Among 8 crystals of two elements, the crystal with a transverse speed of sound of 0.99 km/s, within 0.05 km/s, was searched for by calculating candidates individually with CHGNet 0.3.0 in the chgnet package.

Earlier calculations provide the volume per atom of each candidate. These are collected in the following table.

| candidate | volume per atom (Å³) |
|---|---|
| InP (wurtzite) | 26.4 |
| InAs (wurtzite) | 29.7 |
| Al2O3 (C2/m) | 9.7 |
| Ge7Sn (P-43m) | 25.4 |
| InN (wurtzite) | 16.1 |
| YP (rock salt) | 22.9 |
| ScAl2 (cubic Laves) | 18.1 |
| YAs (rock salt) | 24.8 |

For crystals of two elements, previous calculations indicate that those with a larger volume per atom mostly have a lower transverse speed of sound, and the next candidate was chosen on this basis. The search started with ScAl2, yielding 2.01 km/s. Since the value was too high, YP was calculated next, its volume per atom of 22.9 Å³ being larger. The result was 2.36 km/s. The calculation for YP moved the result in the wrong direction, showing that other factors besides the volume per atom play a part. The search went on. To lower the value, a candidate with a larger volume per atom was selected. InP, with 26.4 Å³, gave 1.59 km/s. A linear estimate based on the two latest results puts the target near a volume per atom of 29.1 Å³. The nearest remaining candidate is InAs, with 29.7 Å³, which yielded 0.99 km/s. InAs, at 0.99 km/s, fulfils the criterion, and the search concluded after four runs.